This memo sets out a search for the strain along [1-100] under uniaxial stress giving HfSe2 (CdI2 type) a minimum direct gap of 1.904 eV within 0.020 eV, using HSE06+D3 calculations in VASP 6.6.1. The settings that can be calculated are 0, +1.5, +3 and +4.5 %. Values in between cannot be run.

At 0 % the result is 2.235 eV. Because the first setting was at the edge of the range and its value was too high, the remaining settings all lie in one direction. +3 % follows and returns 2.019 eV. A straight line through the last two runs suggests +4.6 %. The nearest setting that can be used is +4.5 %, giving 1.913 eV. That lies within tolerance, and no further runs are needed.